Among crystals that contain bismuth, a crystal with the wanted mean nearest-neighbour distance

We want to find which of 16 crystals that contain bismuth has a mean nearest-neighbour distance of 2.434 Å, within 0.030 Å. We calculate the mean nearest-neighbour distance for one candidate at a time with SevenNet-l3i5 in SevenNet. The table below lists the known mean atomic mass of each candidate.

<table>
<tr><th>candidate</th><th>structure</th><th>mean atomic mass (u)</th></tr>
<tr><td>Ga2InBiO6</td><td>R3</td><td>55.9</td></tr>
<tr><td>Y3BiSe2O4</td><td>Amm2</td><td>69.8</td></tr>
<tr><td>Ni2BiSb</td><td>P-6m2</td><td>112.0</td></tr>
<tr><td>Mg6BiSbAs2</td><td>C2</td><td>62.6</td></tr>
<tr><td>SrCaMg4Bi4</td><td>P2/m</td><td>106.1</td></tr>
<tr><td>TiBiO3</td><td>R3m</td><td>61.0</td></tr>
<tr><td>In5BiSb4</td><td>R3m</td><td>127.0</td></tr>
<tr><td>NaZr2BiO6</td><td>C2/m</td><td>51.0</td></tr>
<tr><td>AlGaIn4Bi4P2</td><td>C222</td><td>121.2</td></tr>
<tr><td>KBiO3</td><td>R-3c</td><td>59.2</td></tr>
<tr><td>NaBiO3</td><td>R-3</td><td>56.0</td></tr>
<tr><td>Li2BiSbO4</td><td>Pmma</td><td>51.1</td></tr>
<tr><td>GaNi2Bi</td><td>Pmc2_1</td><td>99.0</td></tr>
<tr><td>CaAlPbBiO6</td><td>F-43m</td><td>57.9</td></tr>
<tr><td>ScGaBi2O6</td><td>R3</td><td>62.9</td></tr>
<tr><td>AlInBiP</td><td>P3m1</td><td>95.4</td></tr>
</table>

Among crystals that contain bismuth, a higher mean atomic mass mostly goes with a larger mean nearest-neighbour distance, according to earlier results. This guides which candidate I pick next. The search opens with Ga2InBiO6, which gives 2.045 Å. Since the last value is too low, the next candidate is AlInBiP, with a higher mean atomic mass of 95.4 u. We obtain 2.541 Å. With the result above the target, we turn to a lower mean atomic mass. The candidate Y3BiSe2O4 has a mean atomic mass of 69.8 u and gives 2.451 Å. This matches 2.434 Å within the tolerance, so the search ends here after three runs.